## Tuning the mean nearest-neighbour distance of Al6AsP5 (P3m1) through the biaxial strain in the (0001) plane

At which biaxial strain in the (0001) plane does the mean nearest-neighbour distance of Al6AsP5 (P3m1) reach 2.4013 Å, to within 0.0010 Å? Calculations with GFN1-xTB in tblite 0.8.0 answer the question. The available runs cover -1, 0, +1 and +2 % and nothing in between.

The first run, at 0 %, gives 2.3970 Å.

It is known that stretching a crystal usually moves its atoms apart. With the current value too low, the search moves to +2 % and obtains 2.4043 Å.

A linear estimate from the last two results points to about +1.2 %. We run the nearest available setting, +1 %, and get 2.4010 Å.

This lies close enough to the target to end the search.